## Search for a target volume per atom among crystals of space group Cmcm

I look among 11 crystals of space group Cmcm for one with a volume per atom of 22.91 Å³, to within 0.80 Å³. Each candidate is calculated in turn with PBE in the unnamed code. For all candidates the mean atomic mass is known beforehand, as listed here:

\begin{tabular}{lr}
\hline
candidate & mean atomic mass (u) \\
\hline
Zr & 91.2 \\
Ga & 69.7 \\
BaScC2 & 51.6 \\
Y & 88.9 \\
Ga2Sb & 87.1 \\
Cu & 63.5 \\
WGe & 128.2 \\
Cd2S & 85.6 \\
BeB & 9.9 \\
PdC & 59.2 \\
InSb & 118.3 \\
\hline
\end{tabular}

My choice follows earlier results for crystals of space group Cmcm, in which a higher mean atomic mass mostly came with a larger volume per atom. I start with Ga: 19.14 Å³. The result is too low. Next is Cd2S, with a mean atomic mass of 85.6 u, which is higher. It gives 22.64 Å³. That is the one. I stop here.